# Selecting from crystals of four elements by effective electron mass

The question is which of 9 crystals of four elements has an effective electron mass of 0.375 mₑ, within 0.009 mₑ. The effective electron mass is calculated with r2SCAN+D4 in the unnamed plane-wave code, one candidate at a time. Earlier calculations supply the band gap of the candidates, which the table below collects.

| candidate | structure | band gap (eV) |
|---|---|---|
| AgBiPI | R3m | 0.3 |
| In6Te2SeS3 | Cm | 0.8 |
| InAg2BS4 | I-4 | 1.5 |
| Al4BiSbAs2 | R3m | 0.4 |
| Al4GaAsP4 | R3m | 1.7 |
| Al2Ga2SiO8 | C2/m | 4.5 |
| NaAl3Ag2O6 | C2/m | 2.0 |
| Bi2SBr2O | P-4m2 | 1.5 |
| GaCuSiO4 | Cc | 0.9 |

Among crystals of four elements, a larger band gap has mostly come with a larger effective electron mass in earlier results, which guides the selection.

The search starts with Bi2SBr2O, which gives 0.249 mₑ.

This result is too low, so a crystal with a larger band gap is taken next: NaAl3Ag2O6, with a band gap of 2.0 eV. It gives 0.373 mₑ.

The result meets the target of 0.375 mₑ within the tolerance, so this is the crystal sought.